# Picking a crystal by its electronic permittivity among crystals that contain hafnium

So we have 11 crystals that contain hafnium to pick from. Target electronic permittivity: 4.93, tolerance 0.05. Calculations are r2SCAN in the unnamed code, one crystal at a time.

Each candidate has a known band gap from earlier calculations. They are listed below.

```
candidate           band gap (eV)
HfZn2SiO6 (R3)              4.180
La2MgHfO6 (R-3)             4.854
Cs4HfGeCl12 (R-3m)          3.030
HfO2 (rutile)               4.532
ThHf2O6 (P-31m)             5.117
HfO2 (fluorite)             4.303
HfTiO4 (I-4m2)              2.628
HfSe2 (I-42d)               2.165
Hf3TiO8 (P-43m)             3.909
ThHf2O6 (C2/m)              5.618
Zr2HfTiO8 (I-42m)           3.910
```

In crystals that contain hafnium, earlier results link the two the other way round. A larger band gap mostly means a lower electronic permittivity. We let that steer the choice.

Start with HfSe2. It comes out at 5.22. That's above the target. We go for a larger band gap: HfTiO4, with 2.628 eV. Result: 4.94. This crystal fits. The search ends here.